Our goal is a crystal with a band gap of 1.62 eV, allowing 0.09 eV either way. There are 10 crystals of space group R3m to choose from, and each calculation, done with WC in FLEUR, covers one of them. Before these calculations, the crystal structures had been relaxed with PBEsol. To guide the choice, we use the mean atomic mass, which is known for all candidates:

```
candidate   mean atomic mass (u)
MgTiO3                        24
MgZnO2                        30
InAlSb2                       96
SnPb3Se4                     132
NiCuRu2                       81
Mn2NiCu                       58
KNbO3                         36
Cu3TeS3Cl                     56
La2PdPtBi2                   166
In2Cd4AgIr                   122
```

For crystals of space group R3m, earlier results show the mean atomic mass and the band gap mostly moving in opposite directions, so a higher mean atomic mass suggests a smaller band gap. That guides our choice.

First up is InAlSb2, with a result of 0.37 eV.

Since the result is too low, MgZnO2 comes next. Its mean atomic mass of 30 u is lower. The calculation gives 1.62 eV.

This is within the tolerance. The answer is MgZnO2, with 1.62 eV, found after two runs.